## Selection by Young's modulus among crystals of three elements

The 16 crystals of three elements are searched for a Young's modulus of 434.1 GPa, within 20.0 GPa, by calculating one candidate at a time with r2SCAN in VASP 6.6.1.

For each candidate, the volume per atom from earlier calculations is as follows.

| candidate | structure | volume per atom (Å³) |
|---|---|---|
| In3As2P | I-4m2 | 27.5 |
| Si3Ge2C | Cmc2_1 | 16.8 |
| Al3SbAs2 | I-4m2 | 25.0 |
| SrCaO2 | P-3m1 | 15.5 |
| Ni3PtSi8 | Pm-3m | 13.8 |
| AlGa2N3 | Immm | 9.0 |
| Hf3CrN4 | Pm-3m | 11.1 |
| Hg6Se5S | R3 | 29.1 |
| RbClO3 | R3m | 17.1 |
| InTlSe2 | I4/mcm | 28.8 |
| SrPd2O6 | P-31m | 13.9 |
| Al2GaSb3 | P3m1 | 29.3 |
| Al10WMo | P312 | 15.1 |
| CsCdF3 | cubic perovskite | 18.1 |
| MgAlAg2 | Heusler | 16.8 |
| TlBiO3 | cubic perovskite | 15.5 |

In earlier results for crystals of three elements, the Young's modulus is mostly lower where the volume per atom is larger. Candidates are chosen accordingly.

The search starts with Al3SbAs2, whose Young's modulus comes out as 100.7 GPa. To bring the value up, AlGa2N3 with a smaller volume per atom (9.0 Å³) is calculated next: 440.4 GPa. With the result inside the tolerance of the target, this crystal is the one sought. The search took two runs.